The band gap of ZnTe (zinc blende) depends on the share of Zn replaced by Cd. We seek the setting that gives 0.978 eV, within 0.030 eV, using calculations with PBEsol+D3(BJ) in SIESTA. Only the settings 0, 25, 50, 75 and 100 % may be used for runs. Intermediate values are not accessible.

Starting at 100 %, we obtain 0.857 eV.

The first run was placed at one end of the range of settings, and its result came out too low. Only settings on one side are left to try, so the search moves to 75 %, which gives 0.964 eV. This agrees with the target within the tolerance, and the search concludes.